Finding the biaxial strain in the (10-10) plane that gives GaAlN2 (P3m1) a chosen density

We want the density of GaAlN2 (P3m1) to come to 4.71 g/cm³, give or take 0.01 g/cm³, by changing the biaxial strain in the (10-10) plane. Each run is a calculation with PBEsol in Quantum ESPRESSO 7.5. Only the following settings are available for runs: 0, +0.5, +1 and +1.5 %.

We begin at 0 % and obtain 4.74 g/cm³. At this stage the value is too high. Physics helps with the next step: stretching a crystal usually lowers its density. We therefore choose +0.5 %, which gives 4.71 g/cm³. This result is close enough to the target of 4.71 g/cm³, and we stop here after two runs.